We seek the strain along [110] under uniaxial stress at which TaNbC2 (P4/mmm) attains a density of 11.12 g/cm³ to within 0.01 g/cm³, determining it through WC calculations in SIESTA. Because runs can be performed only at -0.75, 0, +0.75 and +1.5 %, the discussion that follows is confined to these settings.

The first run, at 0 %, gives 11.17 g/cm³. The result so far was too high, and since stretching a crystal usually lowers its density, the next run used +0.75 %, which gave 11.12 g/cm³. The result is therefore close enough to the target, and the search concluded after two runs.